The question here is which pressure brings the maximum atomic spin moment of Cr2HF (P-4m2) to 1.83 μB within 0.02 μB. It is answered with PBE calculations in GPAW 26.7.0. The choice is limited to 0, 1.5, 3 and 6 GPa, because runs were possible only at these settings.

We start at 0 GPa, which gives 2.46 μB.

With the first run at the limit of the range and its value too high, only the settings on the far side were left to try. 1.5 GPa came next and gave 2.38 μB.

The last step went the right way but not far enough, so the next run is at 3 GPa, further on. It gives 1.84 μB.

This meets the target within the tolerance, which ended the search.